This section searches for the strain along [100] under uniaxial stress that brings the mean nearest-neighbour distance of HgCdTe2 (P-4m2) to 2.8009 Å, within 0.0002 Å. All runs use Stillinger-Weber in LAMMPS. For this question, the available settings are -2, -1, 0, +1 and +2 %, and we cannot compute any values in between.

At 0 %, our first run yields 2.7997 Å. So far the result is too low. We know that stretching a crystal usually moves its atoms apart. This points to +1 %, which yields 2.8008 Å. This lies within the tolerance of the target, so the search ends after two runs.